### Which biaxial strain in the (010) plane gives AlGaPN (Pmm2) the wanted density

I looked for the biaxial strain in the (010) plane that brings the density of AlGaPN (Pmm2) to 3.74 g/cm³, within 0.01 g/cm³, using PBE in VASP and trying one setting after another. The settings open to us are -1, -0.5, 0, +0.5 and +1 %, and no other values can be run.

At 0 %, the first calculation came out at 3.79 g/cm³.

The value so far was too high, and since stretching a crystal usually lowers its density, the next setting had to lie on the side that corrects this. I chose +1 %, which gave 3.74 g/cm³.

Since this lies within the tolerance, the search was complete after two runs.